This workflow looks for the pressure that brings the band gap of MgZnO2 (C2/m) to 2.14 eV, allowing a deviation of 0.02 eV, and answers the question with PBEsol calculations in VASP. The available settings are 0, 2.5, 5, 7.5 and 10 GPa, and runs at any other setting are not possible.

A first calculation at 5 GPa yields 2.30 eV. As the result is too high and the direction of change is not yet known, the workflow tries 10 GPa next and obtains 2.45 eV. Following a straight line through the previous two runs, the target should lie near -0.3 GPa. The nearest setting that can be used is 0 GPa, and it yields 2.14 eV. The result is within the tolerance, so the workflow accepts it and stops the search.